### Elastic constant C33 across a set of crystals that contain aluminium

Using PBEsol in Quantum ESPRESSO 7.5, the elastic constant C33 of 9 crystals that contain aluminium is calculated one candidate at a time until one lies within 10.00 GPa of 194.11 GPa. The table below lists the formation energy of each candidate from earlier calculations.

```
candidate           formation energy (eV/atom)
ScAlInN3 (P3m1)                        −1.0086
Al2TeC (I-42d)                         −0.1505
Al2TeC (P-4m2)                         −0.0207
ScAl2N3 (I-4m2)                        −1.4851
ScAl2GaN4 (R-3m)                       −1.2035
Al2CS (P-4m2)                          −0.5348
Al2InSbAs2 (I-4m2)                     −0.2310
ScAl3O6 (R3)                           −3.1956
Sc2AlInN4 (I4/mmm)                     −1.2364
```

For crystals that contain aluminium, earlier results indicate that the elastic constant C33 is mostly lower where the formation energy is higher. The choice of candidates follows this.

The search begins with Al2InSbAs2. Its elastic constant C33 is 87.87 GPa. This lies below the target. With its lower formation energy of −1.0086 eV/atom, ScAlInN3 is calculated next and gives 438.86 GPa. A linear estimate from the last two results places the target near a formation energy of −0.4664 eV/atom. The closest remaining candidate is Al2CS, at −0.5348 eV/atom, with 188.29 GPa. This crystal meets the target of 194.11 GPa within the tolerance, and the search stops.